Which biaxial strain in the (010) plane gives CoCuAg2 (P2/m) an in-plane stress of 3.90 GPa, within 0.40 GPa, is the question here, and calculations with PBEsol in VASP settle it. Runs are available at -1.6, -0.8, +0.8 and +1.6 % and at no other settings.

The search starts at +0.8 %, where the result is 1.85 GPa.

The current result is too low, and more stretching needs more tensile stress. The next run therefore uses +1.6 % and yields 3.67 GPa. The value now falls within the tolerance, which ends the search after two runs.